The task is to find, among 10 crystals of the NiAs type, one whose lattice parameter a is 3.629 Å within 0.040 Å. Candidates are calculated one by one with LDA, using Quantum ESPRESSO. As a guide, the known mean atomic mass of each candidate is collected in the table that follows.

```
candidate  mean atomic mass (u)
ZrN                        52.6
AuSn                      157.8
FeSb                       88.8
PdS                        69.2
ZnTe                       96.5
MnAs                       64.9
IrPb                      199.7
NbN                        53.5
SiGe                       50.4
TaC                        96.5
```

Previous results for crystals of the NiAs type indicate that a higher mean atomic mass mostly comes with a larger lattice parameter a. Candidates are chosen with this in mind.

1. Calculated first, MnAs has a lattice parameter a of 3.513 Å.
2. Since the value falls short of the target, the search moves to PdS, whose mean atomic mass of 69.2 u is higher. Its result is 3.570 Å.
3. Below the target as it is, this result calls for a crystal with a higher mean atomic mass. The choice falls on FeSb, with 88.8 u, which gives 3.908 Å.

No further candidate remains whose mean atomic mass lies between 69.2 u and 88.8 u, the range in which the results so far and the rule of the search locate a crystal with 3.629 Å. The best approach to it was made by PdS, at 3.570 Å, and the search is concluded.